# Finding the pressure that gives Be2C (antifluorite) the wanted change in volume per atom

Question for this entry: at which pressure does the change in volume per atom of Be2C (antifluorite) come to -7.90 % (within 0.30 %)? I answer it with PBEsol runs in Quantum ESPRESSO. Runs are possible at 5, 10, 15 and 20 GPa and at no other setting.

First setting tried: 10 GPa. Result: -4.37 %. Above target. One run is not enough to choose a direction, so next is 15 GPa, giving -6.26 %. By a straight line through the last two results, the target lies at about 19.3 GPa. I ran the nearest setting, 20 GPa, and got -8.00 %. Good enough: the result is within tolerance, and I made three runs in total.